Which of 12 crystals that contain nitrogen has a density of states near the Fermi level of 0.22 states/eV per atom, within 0.02 states/eV per atom? The density of states near the Fermi level is calculated for one candidate at a time with LDA in FLEUR MaX-R8.1. The calculations start from structures relaxed with another method, r2SCAN. The mean atomic mass of every candidate is already known. The table lists it.

```json
[
  {"candidate": "Nb2MoN3 (P-3m1)", "mean atomic mass (u)": 54.0},
  {"candidate": "TaNb2N3 (Immm)", "mean atomic mass (u)": 68.1},
  {"candidate": "Ta6CN2 (C2/m)", "mean atomic mass (u)": 125.1},
  {"candidate": "Ti3MoN4 (P-6m2)", "mean atomic mass (u)": 36.9},
  {"candidate": "Zr2InN (P6_3/mmc)", "mean atomic mass (u)": 77.8},
  {"candidate": "Ti3Mo2N5 (I4/mmm)", "mean atomic mass (u)": 40.6},
  {"candidate": "VMoN2 (P-6m2)", "mean atomic mass (u)": 43.7},
  {"candidate": "TaN (P-62m)", "mean atomic mass (u)": 97.5},
  {"candidate": "TaVN2 (Pmm2)", "mean atomic mass (u)": 65.0},
  {"candidate": "NbMoN2 (Pmma)", "mean atomic mass (u)": 54.2},
  {"candidate": "NbMo3C2N2 (P3m1)", "mean atomic mass (u)": 54.1},
  {"candidate": "Na3N (ReO3 type)", "mean atomic mass (u)": 20.7}
]
```

Among crystals that contain nitrogen, a higher mean atomic mass has in earlier results mostly gone together with a lower density of states near the Fermi level. The search draws on this tendency.

We begin with TaVN2, which gives 0.10 states/eV per atom. Too low a result points to a crystal with a lower mean atomic mass. The choice is VMoN2, with 43.7 u. It yields 0.53 states/eV per atom. The straight line through the previous two results points to a mean atomic mass of about 59.1 u. The nearest candidate left is NbMoN2, whose mean atomic mass is 54.2 u. The result is 0.45 states/eV per atom. After three runs, the search has not found the wanted crystal. The results and the guiding rule place its mean atomic mass between 54.2 u and 65.0 u, with 0.22 states/eV per atom as the aim. No untried candidate falls in this interval. The nearest value came from TaVN2, with 0.10 states/eV per atom.